The task is to find, among 12 crystals of space group Fmmm, one with a Debye temperature of 344 K, within 7 K. Candidates are calculated one by one with PET-OMat-S in UPET. Below are the candidates with their volume per atom, taken from earlier calculations.

```
candidate     volume per atom (Å³)
TaW4                        16.512
ScAlIn2N4                   11.595
MnFe4Co6Ni5                 11.101
Al2Ni3Pt3                   13.257
CoRuB                       10.124
Fe4Ni                       11.415
Rb2Bi3                      43.812
ReMo2                       15.546
Hf3Co4Ni2Si6                13.411
Nb3Al7Ru2                   15.806
TaAl2Co                     14.822
Co7Rh                       11.385
```

Earlier work on crystals of space group Fmmm links volume per atom to Debye temperature. A larger volume per atom mostly comes with a lower Debye temperature. The choice of candidates follows this.

We start with MnFe4Co6Ni5, which gives 438 K.

This is too high. The next candidate should have a larger volume per atom. TaW4, at 16.512 Å³, gives 327 K.

By a linear estimate, the target corresponds to a volume per atom of about 15.683 Å³. Among those left, Nb3Al7Ru2 (15.806 Å³) is closest. The calculation gives 343 K.

This crystal meets the target. No further candidates are needed.